The target was a maximum zone-centre phonon frequency without LO shift of 1234.54 cm⁻¹, within 8.00 cm⁻¹, for BN (P-6m2), to be reached by choosing the biaxial strain in the (0001) plane. The calculations were done with rev-vdW-DF2 in VASP. Only 0, +1, +2 and +3 % were available as settings for the runs.

The starting point was 0 %, where the value came out as 1344.56 cm⁻¹. The value from the first run, made at the edge of the available settings, was too high. This left settings on one side only. +2 % came next and gave 1238.03 cm⁻¹. Since this lay within the tolerance, the search was complete.